The task is to find the biaxial strain in the (001) plane at which the volume per atom of MgCd2HgS4 (I-42m) reaches 25.53 Å³, within 0.02 Å³. This is answered by calculations with PET-OMat-S in UPET. Calculations can be carried out only at the following settings: -1, -0.5, 0, +0.5 and +1 %.

The initial calculation at -0.5 % yields 25.45 Å³. With the value too low, the choice of the next setting follows from physics: stretching a crystal usually gives it more volume. The run at 0 % gives 25.53 Å³. This result is acceptable within the tolerance, which ends the search.